Among 9 crystals that contain strontium, a crystal with an elastic constant C12 of 99 GPa within 4 GPa is sought. The elastic constant C12 is calculated for one candidate at a time, with PET-OMat-S in UPET 0.3.1.

The volume per atom of each candidate is known from earlier calculations and is listed below.

```
candidate           volume per atom (Å³)
Sr2HfCrO6 (P4/mmm)                 13.01
Ba3Sr3Zn2N6 (P-6)                  21.35
Na3SrYSe4 (P-43m)                  32.93
BaSrTa2O6 (P4/mmm)                 13.74
Sr2ZrCrO6 (P4/mmm)                 13.20
Sr2TiCrO6 (P4/mmm)                 11.97
SrRuNO2 (P4/mmm)                   12.43
SrO (rock salt)                    17.61
SrAlGaS4 (P4/nbm)                  24.31
```

Earlier results for crystals that contain strontium show that those with a larger volume per atom mostly have a lower elastic constant C12. For crystals that contain strontium, this is used to guide the choice. The first candidate is Sr2ZrCrO6, with a calculated elastic constant C12 of 110 GPa. As the last value lies above the target, BaSrTa2O6, with a larger volume per atom of 13.74 Å³, follows. It yields 99 GPa. This result is close enough to 99 GPa, and the crystal is taken as the one sought. In total, two runs were made.